## Which of the crystals that contain calcium has the wanted formation energy

Among 12 crystals that contain calcium, we look for one that reaches a formation energy of -1.66 eV/atom, within 0.09 eV/atom, calculating each candidate with MACE-MPA-0 in MACE 0.3.16.

The table below lists the mean nearest-neighbour distance of every candidate, taken from earlier calculations.

| candidate | mean nearest-neighbour distance (Å) |
|---|---|
| CsCaBr3 (P6_3/mmc) | 3.1183 |
| SrCaHfNbO6 (I-4) | 2.1602 |
| BaCaHf2O6 (I-42m) | 2.2038 |
| SrCaSn2O6 (Amm2) | 2.1395 |
| Ca4SeCI2 (C2/m) | 2.7749 |
| CaAuAs (P6_3/mmc) | 2.7916 |
| SrCaScGeO6 (F-43m) | 2.0990 |
| CaPbO3 (cubic perovskite) | 2.2955 |
| Ca3SiO (Pm-3m) | 2.5807 |
| CaIn2Se4 (I-42m) | 2.6743 |
| CaZn5 (P6/mmm) | 2.7079 |
| Ca2PtRhO6 (C2/m) | 2.0949 |

Earlier results for crystals that contain calcium guide the search. In these crystals, the formation energy is mostly higher when the mean nearest-neighbour distance is larger. The first candidate, SrCaSn2O6, gives -2.30 eV/atom. A larger mean nearest-neighbour distance should raise the value, so we try BaCaHf2O6 (2.2038 Å) and find -3.50 eV/atom. Here the rule of thumb fails: BaCaHf2O6 moves away from the target, which shows that the mean nearest-neighbour distance is only part of the picture. Since the value is too low, we choose CaAuAs, with a larger mean nearest-neighbour distance of 2.7916 Å. The calculation gives -0.87 eV/atom. A linear estimate from the last two results points to a mean nearest-neighbour distance near 2.6150 Å. The closest remaining candidate is Ca3SiO (2.5807 Å), which yields -1.53 eV/atom. The result lies above the target. We therefore turn to CaPbO3, whose mean nearest-neighbour distance of 2.2955 Å is smaller, and obtain -1.61 eV/atom. That matches the target of -1.66 eV/atom, and the search stops after five runs.